The uniaxial stress of WMo3N4 (C2/m) should come to -8.69 GPa (tolerance 2.00 GPa). The strain along [010] under uniaxial stress is varied, and each setting is calculated with r2SCAN in VASP 6.6.1. The available settings are -3, -1.5, +1.5 and +3 %, and no others can be run.

At +1.5 % the result is 7.51 GPa. Current value too high. As more stretching needs more tensile stress, -3 % is the setting to try now. It gives -16.61 GPa. The last two runs, joined by a straight line, put the target near -1.5 %. Next is -1.5 %, the nearest available, with -8.10 GPa. Target reached, and the search ends after three runs.